Target: maximum atomic spin moment of 4.28 μB ± 0.20 μB among 10 films with (111) faces that contain platinum. Candidates are calculated one by one with r2SCAN in the unnamed code.

Earlier calculations give the mean nearest-neighbour distance of each candidate:

| candidate | crystal structure | film | mean nearest-neighbour distance (Å) |
|---|---|---|---|
| MnPt3(111) | Cu3Au type | 6.8 Å | 2.738 |
| Fe2Co3Pt15(111) | – | 11 Å, Fe at the surface | 2.686 |
| GdZrPt6(111) | – | 9 Å, Zr at the surface | 2.798 |
| GdPt3(111) | Cu3Au type | 9.4 Å | 2.855 |
| Zn2Co3Pt15(111) | – | 11 Å, Zn at the surface | 2.689 |
| LaGdPt6(111) | – | 9 Å, La at the surface | 2.845 |
| CoPt3(111) | Cu3Au type | 4.4 Å | 2.641 |
| Ti2Co3Pt15(111) | – | 11 Å, Ti at the surface | 2.684 |
| VPt3(111) | Cu3Au type | 13.6 Å | 2.688 |
| GdScPt6(111) | – | 9 Å, Sc at the surface | 2.813 |

For films with (111) faces that contain platinum, earlier results link mean nearest-neighbour distance and maximum atomic spin moment: where the mean nearest-neighbour distance is larger, the maximum atomic spin moment is mostly larger as well. This sets the order of the search. The search starts at LaGdPt6(111), which gives a maximum atomic spin moment of 6.99 μB. To bring the value down, MnPt3(111) is chosen for its smaller mean nearest-neighbour distance (2.738 Å). Result: 4.29 μB. That is within the tolerance around the target of 4.28 μB, so this crystal is the answer. The search took two runs.